Objective: find the biaxial strain in the (111) plane at which the mean nearest-neighbour distance of CsKTeCl6 (F-43m) reaches 2.7920 Å within 0.0005 Å. Each run is a PET-MAD-S 1.6 calculation in UPET. Runs are available only at the following settings: 0, +1.5, +3 and +4.5 %.

The first run is made at 0 % and gives 2.8016 Å.

Run 1 was made at an extreme setting, and its result was too high. The search therefore continues on one side only, with +1.5 %. Result: 2.8000 Å.

The change was in the right direction but too small. Continuing to +3 % gives 2.7962 Å.

A straight line through the two most recent results crosses the target at approximately +4.7 %. Calculated at +4.5 %: 2.7917 Å.

This is within the tolerance, and the search ends.

The table records each run in the sequence in which it was performed.

| strain (%) | mean nearest-neighbour distance (Å) |
|---|---|
| 0 | 2.8016 |
| 1.5 | 2.8000 |
| 3 | 2.7962 |
| 4.5 | 2.7917 |